### Selection of a crystal with a given minimum direct gap from crystals of space group R3

The task is to find, among 12 crystals of space group R3, one whose minimum direct gap equals 4.12 eV within 0.20 eV. Each candidate is calculated in turn with GPAW 26.7.0 at the PBE level. Earlier calculations have given the mean nearest-neighbour distance for every candidate. These values are collected below.

```
candidate     mean nearest-neighbour distance (Å)
ZrTiMn2O6                                   2.000
LuYAl2O6                                    1.965
Lu2AlGaO6                                   1.997
Mg2HfSiO6                                   1.902
Mg2ZrSiO6                                   1.899
Al2Te3                                      2.603
Al3BiO6                                     1.943
Mg2TiSiO6                                   1.877
Cu6Hg3As4S12                                2.344
ScAlGaInS6                                  2.469
Si5SnC6                                     1.918
Sc3InO6                                     2.083
```

The choice is guided by earlier results for crystals of space group R3, in which the minimum direct gap is mostly smaller where the mean nearest-neighbour distance is larger.

A first calculation is made for LuYAl2O6, giving 5.26 eV. As the value lies above the target, ZrTiMn2O6 is selected, having a larger mean nearest-neighbour distance of 2.000 Å. It gives 1.56 eV. Too low a value calls for a smaller mean nearest-neighbour distance, and Lu2AlGaO6, with 1.997 Å, is calculated next, yielding 4.04 eV. This is the crystal that was sought, and the search ends after three runs.